Which of 9 crystals of space group P3m1 that contain selenium has an effective hole mass of 0.22 mₑ, within 0.01 mₑ? Candidates are calculated one by one, using PBEsol in Quantum ESPRESSO 7.5. Previous calculations provide the band gap for each candidate, as follows.

| candidate | band gap (eV) |
|---|---|
| MgZn3Te2Se2 | 0.698 |
| Mg3TeSeS | 1.348 |
| Mg3Zn2CdSe6 | 1.206 |
| Mg3Se2S | 2.555 |
| Zn6Te5Se | 0.668 |
| Be2Cd2TeSe3 | 1.085 |
| Zn3Cd3SeS5 | 1.132 |
| Zn2TeSe | 0.450 |
| Mg2Cd2TeSe3 | 0.875 |

Past results for crystals of space group P3m1 that contain selenium suggest that a larger band gap mostly means a larger effective hole mass, and this is used to guide the search. Starting with Zn2TeSe, the effective hole mass comes out at 0.20 mₑ. The value falls short of the target. We therefore moved to MgZn3Te2Se2, whose band gap is larger at 0.698 eV, and obtained 0.30 mₑ. From the last two results, a linear estimate puts the target at a band gap of roughly 0.500 eV. Among those left, Zn6Te5Se is nearest with 0.668 eV. It yielded 0.22 mₑ. This crystal fits the target, and the search stops here.